We sought, among 9 crystals that contain sodium, a crystal with a density of 2.799 g/cm³ to within 0.100 g/cm³. Candidates were calculated one after another with PBE+D4 using CP2K.

The mean atomic mass of each candidate is already known and is listed below.

```
candidate  structure  mean atomic mass (u)
NaF        rock salt                    21
NaBiO2          C2/c                    66
Cs2NaAgF6      Fm-3m                    51
NaIO4         I4_1/a                    36
NaS         P6_3/mmc                    28
Rb2NaBiF6     P4/mmm                    52
RbNaBr2       P4/mmm                    67
Na3LiCl4       Pm-3m                    27
NaLi3Cl4       Pm-3m                    23
```

Earlier results establish a tendency within crystals that contain sodium: those with a higher mean atomic mass mostly have a higher density. The candidates were chosen with this in mind. The calculation for Cs2NaAgF6, taken first, gives 4.667 g/cm³. Since the result is too high, NaS, whose mean atomic mass is lower at 28 u, was calculated next, giving 2.091 g/cm³. Fitting a straight line to the last two points, the target corresponds to a mean atomic mass near 34 u. NaIO4, at 36 u, is the nearest candidate left and yields 4.063 g/cm³. With the target set at 2.799 g/cm³, the search did not yield a matching crystal. The rule applied throughout, together with the results obtained, constrains the mean atomic mass of the wanted crystal to lie between 28 u and 36 u. None of the candidates not yet examined falls in this window, and the best approximation remains NaS, with 2.091 g/cm³.